Calculations with revTPSS in VASP are used to find the biaxial strain in the (10-10) plane at which Al3Sb2As (P3m1) has a volume per atom of 26.926 Å³, to within 0.050 Å³. At settings other than -3, -2, -1 and 0 %, no runs could be done.

A first run at 0 % results in 27.263 Å³. Up to this point the value was too high. It is known that stretching a crystal usually gives it more volume, so the search moved to -2 % and obtained 26.562 Å³.

The last two runs give a linear estimate of about -1.0 %. The nearest setting to this is -1 %, where the result is 26.909 Å³. This is within the tolerance, so the search ended after three runs.